Our task is to find the strain along [001] under uniaxial stress that brings the Drude plasma energy of NbC (rock salt) to 7.545 eV, within 0.005 eV. Each trial is a calculation with PBEsol, run in the unnamed code. The choice is restricted. Runs are possible at -0.75, 0, +0.75 and +1.5 %, and not at values in between.

At +1.5 %, the starting point, the value comes out as 7.514 eV. The opening run, at one extreme of the settings, fell short of the target. Because of this, only settings on one side are left. We try 0 % next and obtain 7.559 eV. A straight line through the last two runs reaches the target at about +0.47 %. The nearest available setting is +0.75 %, which gives 7.546 eV. We are now within the tolerance, and the search is complete.